## Setting the lattice parameter c of NbMoN2 (P-6m2) by varying the pressure

At what pressure does the lattice parameter c of NbMoN2 (P-6m2) reach 5.7554 Å, to within 0.0020 Å? We answer this with MACE-MPA-0 calculations in MACE. Since calculations could be done at 0, 2.5, 5, 7.5 and 10 GPa only, the question must be answered among these values.

The search opens with a run at 0 GPa, which gives 5.7700 Å.

At present the result is too high. We know that pressure usually shortens the lattice parameters, and this points towards 2.5 GPa. That setting gives 5.7620 Å.

A linear estimate based on the last two results gives about 4.6 GPa. The closest setting available is 5 GPa, and there the result is 5.7543 Å.

We stop here, since 5.7543 Å at 5 GPa lies within the tolerance. This took three runs.